A target volume per atom among crystals that contain cadmium

The search covers 14 crystals that contain cadmium. The target is a volume per atom of 27.08 Å³ with a tolerance of 0.80 Å³, and each candidate is calculated singly with MACE-MPA-0 in MACE.

The table below lists the candidates together with their mean atomic mass, which is already known.

```
candidate	mean atomic mass (u)
Zn2CdO3 (C2)	48.53
Mn2CdFe4Pb (R-3m)	81.61
Mg2CdHgTe3S (Pmm2)	97.06
K2Cd2O3 (P2_1/c)	50.14
Cd2Sn2TeSeS2 (Pmm2)	91.62
MnCdTe2 (P-3m1)	105.64
Cd5HgSe6 (P-3m1)	103.04
AlCd2Ni (Pm)	77.62
CsYCdN2 (P-4m2)	72.45
Rb2CdSe2O6 (R-3m)	48.84
Zn2CdHgS4 (P3m1)	71.50
MgMn2CdO4 (Pm)	38.82
CdSnTe2 (R-3m)	121.58
Cd4HgTe5 (Imm2)	128.82
```

Earlier results for crystals that contain cadmium show that a higher mean atomic mass mostly goes with a larger volume per atom. This trend guides the choice of candidates.

First, Cd5HgSe6 is examined. Its volume per atom is 23.86 Å³.

Too low a value calls for a higher mean atomic mass. The candidate CdSnTe2, with 121.58 u, is calculated next and gives 30.72 Å³.

A linear estimate from the last two results places the target near a mean atomic mass of 111.74 u. The closest remaining candidate is MnCdTe2, at 105.64 u. Its result is 27.12 Å³.

With this result the sought crystal is found. The search is complete.